### Finding a crystal with a target band gap among crystals of space group Cm

This search runs through 16 crystals of space group Cm, one LDA calculation in GPAW at a time, until a band gap of 1.642 eV, within 0.070 eV, turns up. The structures come from an earlier relaxation with r2SCAN.

The mean atomic mass of every candidate is already known, as the table below lists.

| candidate | mean atomic mass (u) |
|---|---|
| Sc3AlB2N6 | 22.29 |
| AlGa6InN8 | 42.01 |
| HfAlGaMoO8 | 41.59 |
| Zn2SeS | 60.45 |
| Zn4Be2Cd3Hg3S12 | 66.80 |
| AlIn4AsP4 | 68.51 |
| Mg3Zn4Cd2Se9 | 70.56 |
| GaBi2SbTe6 | 137.50 |
| Ge4TeSe2S5 | 61.36 |
| B6AsN5 | 17.48 |
| MgCd4HgSe6 | 95.70 |
| AlGa3InAsP4 | 54.98 |
| SrCa5Li3Pt3 | 74.51 |
| Zr2HfMoC2N2 | 63.62 |
| ZnPb3Se2S2 | 113.63 |
| Hf4TeSe2S5 | 96.65 |

Among crystals of space group Cm, a higher mean atomic mass mostly goes with a smaller band gap, according to earlier results. The search uses this to pick its next candidate. The search starts with MgCd4HgSe6. Its band gap is 0.337 eV. Too low. We turn to HfAlGaMoO8, whose mean atomic mass is lower at 41.59 u, and obtain 1.667 eV. This crystal fits the target, and the search finishes after two runs.